Calculations with SevenNet-l3i5 in SevenNet 0.13.0 are used to identify which of 10 crystals that contain magnesium reaches a density of 5.485 g/cm³, within 0.100 g/cm³, by taking the candidates one at a time. For each candidate, the mean atomic mass is known in advance, as shown in the following table.

| candidate | mean atomic mass (u) |
|---|---|
| Mg2Bi (I4/mmm) | 86 |
| MgGeN2 (P3m1) | 31 |
| Mg3ZnO4 (I4/mmm) | 25 |
| Ba3MgP2O (P4/mmm) | 73 |
| MgNi4Si (P-6m2) | 48 |
| MgCdPb2As4 (I-4) | 106 |
| SrMgC2O6 (Pmc2_1) | 23 |
| Mg3CdO4 (Cm) | 31 |
| MgZnHg3Te5 (Cm) | 133 |
| MgZnNi (Imma) | 49 |

For crystals that contain magnesium, earlier results suggest that the mean atomic mass and the density tend to rise together: a higher mean atomic mass mostly comes with a higher density. This guides the choice of candidates.

1. For the first candidate, MgGeN2, the density is found to be 4.215 g/cm³.
2. That result is too low, so a crystal with a higher mean atomic mass comes next: Ba3MgP2O, whose mean atomic mass is 73 u. It gives 3.734 g/cm³.
3. The result for Ba3MgP2O moved away from the target, against the rule of thumb, so the mean atomic mass is clearly not all that counts. The search continues nonetheless. Since the value lies below the target, we turn to a crystal with a higher mean atomic mass, namely MgZnHg3Te5 with 133 u, and obtain 6.322 g/cm³.
4. From the last two points, a straight line reaches the target at a mean atomic mass of about 114 u. We therefore calculate MgCdPb2As4, whose mean atomic mass of 106 u is closest, and obtain 5.789 g/cm³.
5. A linear estimate from the last two results places the target at a mean atomic mass of roughly 91 u. Among those left, Mg2Bi, with 86 u, is nearest, and its result is 5.542 g/cm³.

With that, the search is over, since this crystal matches the target within the tolerance after five runs.